The task is to find the biaxial strain in the (001) plane at which Ti3Sn (Cu3Au type) has a density of 6.049 g/cm³, within 0.004 g/cm³, using r2SCAN in the unnamed plane-wave code. Calculations are available only at the following settings: -1.6, -0.8, 0, +0.8 and +1.6 %.

Starting at 0 %, the value comes out as 6.073 g/cm³.

Because stretching a crystal usually lowers its density and the value so far is too high, +0.8 % is the setting to try next. It gives 6.051 g/cm³.

The result meets the target of 6.049 g/cm³ within the tolerance, so no further run is needed. The search took two runs.